We calculate the volume per atom of NaLiIr2O4 (P2/m) with SevenNet-0 in SevenNet at several values of the biaxial strain in the (010) plane until it equals 10.789 Å³ within 0.030 Å³. Only the settings -2.4, -1.2, 0, +1.2 and +2.4 % are available for runs.

At 0 %: 10.955 Å³.

So far the value is too high, and stretching a crystal usually gives it more volume. This points to −1.2 %, giving 10.797 Å³. The result is close enough to 10.789 Å³, so the search is complete after two runs.